For Cs2BaPbCl6 (P4/mmm), the pressure yielding an effective electron mass of 0.36 mₑ to within 0.01 mₑ is sought. PBE calculations with Quantum ESPRESSO 7.5 are used for this purpose. Runs could be performed at 0, 2, 4 and 6 GPa only.

A value of 0.39 mₑ results from the initial calculation at 0 GPa. The value from the first run at an extreme setting was found to be too high, which left settings on one side only. 4 GPa was taken next and gave 0.33 mₑ. A straight line through the last two runs reaches the target at about 2.0 GPa. The nearest available setting, 2 GPa, gives 0.36 mₑ. This result is within the tolerance, so the search was concluded.